### Ge2BiSb3Te8 (single layer): mean nearest-neighbour distance as a function of biaxial strain in its plane

The aim was to find the biaxial strain in its plane at which the mean nearest-neighbour distance of Ge2BiSb3Te8 (single layer) reached 3.024 Å, within 0.001 Å. This was determined by calculations with PBE in SIESTA. The calculations were restricted to 0, +0.75, +1.5 and +2.25 %, and no other settings were available.

The search began at 0 %, where the result was 3.009 Å. The current value was too low, and because stretching a crystal usually moves its atoms apart, the search turned to the side this implied. At +1.5 % the result was 3.024 Å. This value satisfied the tolerance set for the target, and the search finished after two runs in total.